The question is which of 8 crystals of space group P6_3mc has a Young's modulus of 24 GPa, within 6 GPa. The Young's modulus is calculated for one candidate at a time with PBE in VASP 6.6.1. Here are the values of mean nearest-neighbour distance for the candidates, all from earlier calculations:

| candidate | mean nearest-neighbour distance (Å) |
|---|---|
| MgCd2Se3 | 2.6413 |
| Ga2InP3 | 2.4161 |
| Ga2InSb3 | 2.7270 |
| K6ZnTe4 | 3.1789 |
| SiPbC2 | 1.9821 |
| LiRuN | 2.0758 |
| Ga2InN3 | 1.9932 |
| Ga2InAs3 | 2.5231 |

Since earlier results for crystals of space group P6_3mc show that a larger mean nearest-neighbour distance mostly comes with a lower Young's modulus, that relation is used to decide which candidate to try. The first candidate is LiRuN, and its Young's modulus comes out at 87 GPa. Being too high, this calls for a candidate with a mean nearest-neighbour distance that is larger. Ga2InP3, at 2.4161 Å, gives 103 GPa. For Ga2InP3 the value went the wrong way despite the rule of thumb, which shows that the mean nearest-neighbour distance alone does not decide the outcome. Even so, the search goes on. As the result lies above the target, the search continues with Ga2InSb3, where the mean nearest-neighbour distance is larger at 2.7270 Å, and obtains 58 GPa. That is too high, so the next candidate should have a mean nearest-neighbour distance that is larger: K6ZnTe4, with 3.1789 Å. It gives 20 GPa. This is the one we were after, which ends the search after four runs.